## Finding a crystal of the right electron affinity among films that contain carbon

We search 12 films that contain carbon for an electron affinity of 2.290 eV, within 0.100 eV, calculating one candidate at a time with HSE06@PBE in GPAW 26.7.0. The crystal structures had been relaxed beforehand with a different method, PBE.

For reference, the table lists the band gap of each candidate, taken from earlier calculations.

```json
[
  {"candidate": "Si5Ge2C(100)", "crystal structure": "I-4", "film": "13.2 Å", "band gap (eV)": 0.872},
  {"candidate": "SnCO4(100)", "crystal structure": "I-4", "film": "7.3 Å", "band gap (eV)": 4.178},
  {"candidate": "CaPbB4C4(100)", "crystal structure": "I422", "film": "8.1 Å", "band gap (eV)": 0.844},
  {"candidate": "SiPbC2(11-20)", "crystal structure": "P6_3mc", "film": "6.8 Å", "band gap (eV)": 0.942},
  {"candidate": "SrHfCO(11-20)", "crystal structure": "R3m", "film": "3.4 Å", "band gap (eV)": 1.253},
  {"candidate": "Si2CN4(100)", "crystal structure": "Aea2", "film": "13.8 Å", "band gap (eV)": 5.138},
  {"candidate": "K2PdC2(11-20)", "crystal structure": "P-3m1", "film": "5.2 Å", "band gap (eV)": 1.811},
  {"candidate": "Al2TeC(11-20)", "crystal structure": "R3m", "film": "11.0 Å", "band gap (eV)": 1.348},
  {"candidate": "SiGe2Sn3C6(010)", "crystal structure": "Cm", "film": "15.3 Å", "band gap (eV)": 1.203},
  {"candidate": "Si5PbC6(10-10)", "crystal structure": "P31m", "film": "4.8 Å", "band gap (eV)": 0.840},
  {"candidate": "HfSiC2(11-20)", "crystal structure": "P3m1", "film": "8.3 Å", "band gap (eV)": 1.406},
  {"candidate": "KCaCO3F(11-20)", "crystal structure": "P-6m2", "film": "7.7 Å", "band gap (eV)": 5.491}
]
```

Within films that contain carbon, those with a larger band gap have in earlier results mostly shown a smaller electron affinity, so the band gap serves as a guide when choosing among the candidates.

We start with Al2TeC(11-20) and obtain an electron affinity of 3.711 eV. The value is too high. A larger band gap should help, so we take SnCO4(100), whose band gap is 4.178 eV, and obtain 5.218 eV. The result for SnCO4(100) moved away from the target, against the rule of thumb, so the band gap is not all that counts. The search continues nonetheless. Since the result is above the target, we turn to a crystal with a larger band gap, namely KCaCO3F(11-20) (5.491 eV). It gives 1.587 eV. The linear estimate from the last two results is a band gap of roughly 5.237 eV. Among those left, Si2CN4(100), at 5.138 eV, is nearest, and its calculation gives 2.327 eV. The search is thus finished after four runs, since this crystal is the one we set out to find.